Which of 11 films with (100) faces has an ionisation energy of 4.546 eV, within 0.100 eV? The ionisation energy is calculated with LDA in GPAW, one candidate at a time. The structures used here are those obtained by relaxation with PBEsol. The band gap of each candidate is known from earlier calculations and is listed below.

| candidate | crystal structure | film | band gap (eV) |
|---|---|---|---|
| Zn3Se2S(100) | Cmc2_1 | 17.6 Å | 1.772 |
| Ga2O3(100) | C2/m | 17.9 Å | 2.163 |
| GeTe(100) | – | 12 Å, Ge at the surface | 0.493 |
| MgZnCdO3(100) | Imm2 | 8.3 Å | 0.980 |
| ZnSiO3(100) | C2/m | 11.8 Å | 1.400 |
| AlGa2As2N(100) | I-4m2 | 3.7 Å | 0.424 |
| TaAlO4(100) | C2/m | 11.6 Å | 3.715 |
| Al2InAs2P(100) | I-4m2 | 10.1 Å | 0.597 |
| Mg3H2Cl4(100) | I4/mmm | 14.6 Å | 3.673 |
| SnO2(100) | P4_2/mnm | 7.2 Å | 1.505 |
| Ga5Sb3As2(100) | – | 8 Å, As at the surface | 0.695 |

Previous results for films with (100) faces relate the two properties. Those with a larger band gap mostly have a higher ionisation energy, and this directs the choice. MgZnCdO3(100) is calculated first and gives an ionisation energy of 5.890 eV. The value lies above the target. Next comes GeTe(100), which has a smaller band gap, namely 0.493 eV, and gives 4.479 eV. This crystal fulfils the condition. The search ends after two runs.